# Which of the crystals of space group Pmm2 that contain platinum has the wanted formation energy

I want to find, among 11 crystals of space group Pmm2 that contain platinum, one with a formation energy of -0.620 eV/atom within 0.030 eV/atom. Each candidate is calculated separately with PET-MAD-S 1.6 in UPET. From earlier calculations, the candidates have the following volumes per atom.

| candidate | volume per atom (Å³) |
|---|---|
| KYPt2Bi2 | 26.80 |
| LaPt2SiGe | 18.87 |
| Cu2AgPt | 14.06 |
| ZnCd2Pt | 17.33 |
| Zn2Cd4PdPt | 17.30 |
| ZnCuAgPt | 14.49 |
| LaPt2GePb | 21.81 |
| KYPt2Sb2 | 24.13 |
| KYPt2As2 | 21.95 |
| KYPt2P2 | 20.60 |
| Mg3Zn4InPt4 | 16.27 |

I choose using a trend from earlier results for crystals of space group Pmm2 that contain platinum: where the volume per atom is larger, the formation energy is mostly lower. I begin with KYPt2As2 and get a formation energy of -0.873 eV/atom. The value is too low, so the next candidate is LaPt2SiGe, with a smaller volume per atom of 18.87 Å³. It yields -1.104 eV/atom. The result for LaPt2SiGe moved away from the target, against the rule of thumb. So the volume per atom is not all that counts, and I continue the search. Since that falls short, I pick Cu2AgPt, with the smaller volume per atom of 14.06 Å³. Its result is -0.008 eV/atom. Linear estimate: a volume per atom of about 16.75 Å³. Among the remaining crystals Mg3Zn4InPt4 is closest, with 16.27 Å³, and I find -0.633 eV/atom. This crystal is the answer, and I need no further candidates.